Tuning the density of states near the Fermi level of TiC (rock salt) by share of Ti replaced by Nb

At which share of Ti replaced by Nb does the density of states near the Fermi level of TiC (rock salt) come to 0.31 states/eV per atom, within 0.01 states/eV per atom? I used PBE calculations in SIESTA to find out. I had relaxed the crystal structures with PBEsol before these calculations. Only the settings 0, 25, 50 and 75 % are open to calculation here.

I started at 0 %, which gives 0.16 states/eV per atom. My first run used a setting at one end of the range, and its value came out too low. That leaves only the settings on one side, so I ran 25 % next. It gives 0.25 states/eV per atom. Drawing a straight line through the last two points puts the target at about 42 %. At 50 %, the closest available setting, the result is 0.31 states/eV per atom. The result meets the target of 0.31 states/eV per atom within the tolerance, so the search ends after three runs.